# Choosing the biaxial strain in the (111) plane for a wanted in-plane stress of MgO (rock salt)

Which biaxial strain in the (111) plane brings the in-plane stress of MgO (rock salt) to 3.16 GPa, within 0.60 GPa? PBEsol calculations in GPAW 26.7.0 give the answer. Settings are limited to -1.6, -0.8, +0.8 and +1.6 %.

The first run, at -0.8 %, gives -3.23 GPa. The value so far is too low. Since more stretching needs more tensile stress, the next run uses +1.6 %, which gives 5.85 GPa. Drawing a straight line through the last two results puts the target near +0.89 %. The closest available setting is +0.8 %, which gives 3.02 GPa. That is close enough to the target of 3.16 GPa, and the search stops after three runs.